This brief seeks the biaxial strain in the (010) plane that brings the strain normal to the plane of PdPt3SiGe3 (Pm) to 1.01 % within 0.20 %, using PBE in CP2K 2026.2. Only the following settings can be calculated: -1.6, -0.8, +0.8 and +1.6 %.

The search starts at +0.8 %, which gives -0.92 %. -0.8 % is chosen next because the value is too low and a crystal that is stretched in a plane usually gets thinner across it. It gives 0.92 %. The result is close enough to the target, and no further runs are needed.